Among 14 crystals that contain potassium, we are looking for a band gap of 1.5 eV, within 0.3 eV, calculating one candidate after another with HSE06@PBE in GPAW. Before these calculations, we relaxed all structures with r2SCAN.

The mean atomic mass is already known for every candidate and is listed below.

| candidate | mean atomic mass (u) |
|---|---|
| KAlF4 (I-4m2) | 24 |
| K2CaC2O6 (R-3m) | 22 |
| KYSn2O6 (P4/mmm) | 46 |
| KYHf2O6 (Amm2) | 58 |
| KSrI3 (P4/mbm) | 101 |
| K2SnF6 (Fm-3m) | 35 |
| KAuCl4 (P2_1/c) | 63 |
| K4AgAuBi2 (C2/m) | 110 |
| K2TeOF4 (Cmcm) | 37 |
| RbKS3 (Cmc2_1) | 44 |
| CsKHfH6O6 (R3) | 30 |
| RbKSe3 (Cmc2_1) | 72 |
| RbKCd2F6 (Fm-3m) | 46 |
| RbKTe3 (Cmc2_1) | 101 |

We lean on earlier results for crystals that contain potassium, in which a higher mean atomic mass mostly goes together with a smaller band gap.

1. The search opens with K2CaC2O6. Its band gap is 6.5 eV.
2. That is too high, so we moved to a crystal with a higher mean atomic mass: RbKSe3, at 72 u. It gives 1.5 eV.

So this is the crystal we were looking for, and the search ends after two runs.